Question: at which pressure does AlNi (CsCl type) reach an entropy at 298 K of 24.0 J/(K·mol of atoms), to within 0.1 J/(K·mol of atoms)? The answer comes from PBEsol calculations run in VASP 6.6.1. The available runs cover 0, 2.5, 5 and 7.5 GPa, and nothing in between or beyond.

A first calculation at 0 GPa comes out at 25.7 J/(K·mol of atoms). An extreme setting was tried first. The value there is too high. Only one direction is left open. Setting 2.5 GPa is run next. It yields 25.1 J/(K·mol of atoms). Drawing a straight line through the last two results puts the target near 7.1 GPa. The nearest setting we can use is 7.5 GPa, with a result of 24.0 J/(K·mol of atoms). This lands within the tolerance around the target of 24.0 J/(K·mol of atoms), so no further runs are needed.